## Strain along [001] under uniaxial stress needed for the target uniaxial stress of Cd2CuAuPb2 (F222)

We look for the strain along [001] under uniaxial stress at which Cd2CuAuPb2 (F222) has a uniaxial stress of -0.765 GPa, within 0.200 GPa. All runs use PBE in SIESTA 5.4.2. Runs are possible only at -3, -1.5, +1.5 and +3 %.

Starting at -3 % gives -2.035 GPa.

So far the result is too low, and more stretching needs more tensile stress. The search therefore moves to +1.5 %, giving 0.716 GPa.

The last two runs, joined by a straight line, point to about -0.9 %. The nearest setting available is -1.5 %, which gives -0.881 GPa.

This is within tolerance of the target, so the search ends.